Target: a band gap of 2.295 eV, within 0.100 eV. Candidates: 13 crystals of space group P31m. I calculate them one by one with LAK, in VASP. I relaxed all crystal structures with PBEsol before these calculations. I already have the mean atomic mass for each candidate. It is listed here:

| candidate | mean atomic mass (u) |
|---|---|
| Cd6Te3Se2S | 103.9 |
| Si3GePb2C6 | 53.6 |
| Cd6Te3SeS2 | 100.0 |
| GaIn5N6 | 60.7 |
| Sc2Al3InN6 | 30.8 |
| Mg5ZnO6 | 23.6 |
| Fe2Co3Ni3Pd | 63.4 |
| Pt6Si2Ge | 144.4 |
| Ge18SnC5 | 61.9 |
| Sr3Al6In2CdSb3 | 75.5 |
| ScAl3In2N6 | 36.6 |
| Cu6I3Br2F | 78.4 |
| Al6SbAs3P2 | 47.5 |

Earlier results for crystals of space group P31m show that those with a higher mean atomic mass mostly have a smaller band gap. I use this to choose candidates. I start with Sr3Al6In2CdSb3. Its band gap comes out at 0.000 eV. Too low a result was obtained, and the next candidate, Mg5ZnO6, was picked for its lower mean atomic mass of 23.6 u. Its result is 3.818 eV. The last two results, joined by a straight line, point to a mean atomic mass of about 44.3 u. I pick Al6SbAs3P2, at 47.5 u, and get 2.268 eV. This crystal fits, which ends the search.